Among 14 crystals of three elements, we look for one with an effective hole mass of 0.929 mₑ, to within 0.040 mₑ. Candidates are calculated one after another with PBE+D3(BJ) in GPAW. Previous calculations provide the band gap of all candidates. They are collected in the following table.

| candidate | band gap (eV) |
|---|---|
| ZrHf2S6 (C2/m) | 0.758 |
| LaAlTe3 (P3m1) | 0.532 |
| HfI2F2 (Cmmm) | 1.415 |
| SnSeS (P1) | 0.735 |
| MgPb3I8 (P2/m) | 2.392 |
| TaSbCl8 (P2) | 1.979 |
| CdSnO2 (Cm) | 0.875 |
| SnPbP2 (R3m) | 0.458 |
| MgCdTe2 (P3m1) | 1.417 |
| ZnCdTe2 (P3m1) | 0.794 |
| MgGeO2 (P4mm) | 1.501 |
| Cd2Br3Cl (Fmm2) | 2.451 |
| BiSbI6 (P312) | 1.857 |
| HgPbI4 (P3m1) | 1.238 |

Among crystals of three elements, a larger band gap has mostly gone with a larger effective hole mass in earlier results. The search uses this as a guide.

The search begins with MgPb3I8, which gives 1.001 mₑ. Since the value exceeds the target, we move to a smaller band gap and take TaSbCl8, whose band gap is 1.979 eV. The result is 1.838 mₑ. The rule of thumb fails for TaSbCl8, whose result moved away from the target. So the band gap is not sufficient as a guide, and the search proceeds. To lower the result, LaAlTe3 is taken next, with a smaller band gap of 0.532 eV. It gives 0.525 mₑ. The linear estimate from the last two results is a band gap of about 0.977 eV. The closest remaining candidate is CdSnO2, at 0.875 eV, which gives 0.299 mₑ. Contrary to the rule of thumb, CdSnO2 lies further from the target. Hence the band gap does not decide alone, and the search goes on. Since the value is below the target, we move to a larger band gap and take BiSbI6, whose band gap is 1.857 eV. The result is 0.912 mₑ. This is the crystal that was looked for. The search took five runs.